Screening crystals of three elements by longitudinal speed of sound

Which of 13 crystals of three elements has a longitudinal speed of sound of 3.384 km/s, within 0.100 km/s? To answer this, PBEsol calculations in the unnamed code were run for one candidate at a time.

Values of mean nearest-neighbour distance for all candidates were available from earlier calculations and are tabulated below.

| candidate | structure | mean nearest-neighbour distance (Å) |
|---|---|---|
| Ge2TeSe | Pm | 2.68 |
| TiCuAg | P3m1 | 2.68 |
| Nb2CuRu | Cmmm | 2.74 |
| La3ScN | Pm-3m | 2.75 |
| Ga2HgTe4 | I-42m | 2.67 |
| ZnBeTe2 | Pmc2_1 | 2.48 |
| Zn3Te2Se | Imm2 | 2.51 |
| Pb7Te2S5 | C2/m | 2.97 |
| ThLa3Zn2 | Fmm2 | 3.01 |
| BaCaH4 | Pmn2_1 | 2.38 |
| MgTiO3 | C2/m | 1.89 |
| MgSn2Bi2 | R-3m | 3.05 |
| TaSbO5 | Pm | 1.92 |

For crystals of three elements, earlier results indicated that the longitudinal speed of sound was mostly lower when the mean nearest-neighbour distance was larger. Candidates were picked on that basis.

1. The first candidate was TiCuAg, with a calculated longitudinal speed of sound of 4.519 km/s.
2. Too high. A larger mean nearest-neighbour distance was sought, and ThLa3Zn2, at 3.01 Å, gave 3.092 km/s.
3. A straight line through the two latest results set the target near a mean nearest-neighbour distance of 2.94 Å, so Pb7Te2S5, at 2.97 Å, was calculated next. It gave 3.406 km/s.

With this result inside the tolerance, the crystal was identified and no further candidates were examined. The search used three runs.